The question addressed here is what strain along [001] under uniaxial stress gives Sr2MnCoO5 (P4/mmm) a density of 5.13 g/cm³, to within 0.01 g/cm³. Each step is a calculation with MACE-MPA-0, carried out in MACE 0.3.16. The available settings are limited to -1.2, 0, +1.2 and +2.4 %.

A first calculation at 0 % returns 5.20 g/cm³.

The value so far is too high. Since stretching a crystal usually lowers its density, the next run used +2.4 %, which gave 5.13 g/cm³.

The result falls within the tolerance, which completes the search.